**Identification of a crystal with the required longitudinal speed of sound among elemental crystals**

The search covers 9 elemental crystals, with a target longitudinal speed of sound of 3.41 km/s and a tolerance of 0.20 km/s. Calculations are made with PBE in VASP, one candidate at a time. Values of mean nearest-neighbour distance already calculated for the candidates are collected in the following table.

| candidate | structure | mean nearest-neighbour distance (Å) |
|---|---|---|
| In | fcc | 3.387 |
| C | P6_3/mmc | 1.545 |
| Tl | hcp | 3.467 |
| Fe | I4/mmm | 2.419 |
| Ni | I4/mmm | 2.482 |
| La | fcc | 3.734 |
| Te | P3_221 | 2.891 |
| Sb | R-3m | 2.954 |
| Sn | diamond | 2.882 |

Among elemental crystals, a larger mean nearest-neighbour distance has mostly been found together with a lower longitudinal speed of sound in earlier calculations, and the search is guided accordingly.

A longitudinal speed of sound of 18.02 km/s is obtained for C, the first candidate. Too high. A larger mean nearest-neighbour distance is chosen next, that of Tl (3.467 Å), which yields 1.76 km/s. From a straight line through the two latest results, a mean nearest-neighbour distance of about 3.272 Å is expected. Of the remaining crystals, In (3.387 Å) is nearest, giving 2.45 km/s. Too low. A smaller mean nearest-neighbour distance is chosen next, that of Sb (2.954 Å), which yields 3.23 km/s. With four runs made in total, this crystal is identified as the one sought.